Zr3GeO8 (I-42m): adjusting biaxial strain in the (001) plane to reach a given in-plane stress

Target: an in-plane stress of 9.0 GPa for Zr3GeO8 (I-42m), to within 1.0 GPa, by varying the biaxial strain in the (001) plane. Calculations were done with rigid-ion Morse in LAMMPS 22 Jul 2025. We can carry out calculations at -1.6, -0.8, +0.8 and +1.6 %, and at no other settings.

The first run, at +0.8 %, gives 4.8 GPa. At this stage the value is too low. Given that more stretching needs more tensile stress, the next setting is +1.6 %, at 9.3 GPa. So +1.6 % is the answer, with 9.3 GPa, found in two runs. Between the runs, an exact 9.0 GPa corresponds to roughly +1.547 %.